The question here is at which biaxial strain in the (0001) plane the minimum direct gap of WMoSe2S2 (P3m1) reaches 1.438 eV, within 0.020 eV. I answered it with PBE+D3(BJ) calculations in VASP. The set of possible settings is 0, +1.5, +3 and +4.5 %, and no others can be run.

The search begins at +1.5 %. Here the result is 1.295 eV.

The first result is too low. It is not yet clear which way to go. To find out, a run at 0 % follows. It gives 1.452 eV. The result matches 1.438 eV within the tolerance. So the search stops after two runs.